This entry documents a search among 12 crystals that contain lithium for a formation energy of −0.83 eV/atom (tolerance 0.07 eV/atom), evaluating candidates individually with vdW-DF-cx in SIESTA 5.4.2.

Earlier calculations give the following values of volume per atom for the candidates.

```
candidate              volume per atom (Å³)
LiGaO2 (Cmmm)                         11.50
CaLi4HgSn2 (R-3m)                     20.30
NaLi2Sb (Heusler)                     20.24
LiMgSb (half-Heusler)                 21.98
LiCdBi (half-Heusler)                 26.38
CaLi4CdSn2 (R-3m)                     20.15
CaLi4MgSn2 (R-3m)                     19.88
LiTaS3 (R3c)                          18.68
CaLi4ZnSn2 (R-3m)                     19.42
LiBiO3 (R-3)                          12.68
LiLaSO (P4/nmm)                       17.41
LiAlSe2 (R3m)                         23.34
```

The choice of candidate is guided by earlier results for crystals that contain lithium: where the volume per atom is larger, the formation energy is mostly higher as well.

The first candidate is LiMgSb, with a formation energy of −0.37 eV/atom. As the result exceeds the target, the next candidate should have a smaller volume per atom. CaLi4ZnSn2, with 19.42 Å³, yields −0.38 eV/atom. The value is above the target. Next comes a crystal with a smaller volume per atom: LiLaSO, at 17.41 Å³. Its result is −2.68 eV/atom. On a straight line through the last two points, the target corresponds to a volume per atom of approximately 19.03 Å³. The nearest remaining crystal, LiTaS3 (18.68 Å³), gives −1.24 eV/atom. The search ended without a match. Taken together, the results so far and the search rule place the wanted crystal at a volume per atom between 18.68 Å³ and 19.42 Å³, but none of the untried candidates falls in that range. The closest result was that of LiTaS3, at −1.24 eV/atom.